At which biaxial strain in the (001) plane does the mean nearest-neighbour distance of RuAs2 (Pnnm) reach 2.464 Å, within 0.004 Å? Calculations with MACE-MPA-0 in MACE answer this. The available settings are limited to 0, +0.8, +1.6 and +2.4 %.

A first run at 0 % yields 2.454 Å. So far the result is too low, and because stretching a crystal usually moves its atoms apart, the search moves to +1.6 %: 2.490 Å. By a straight line through the last two runs, the target lies near +0.44 %. At +0.8 %, the nearest available setting, the result is 2.472 Å. Between the neighbouring settings 0 % and +0.8 % the result passes 2.464 Å without either coming within the tolerance. The nearest result is 2.472 Å, for +0.8 %. A straight line between the two gives the target at about +0.44 %.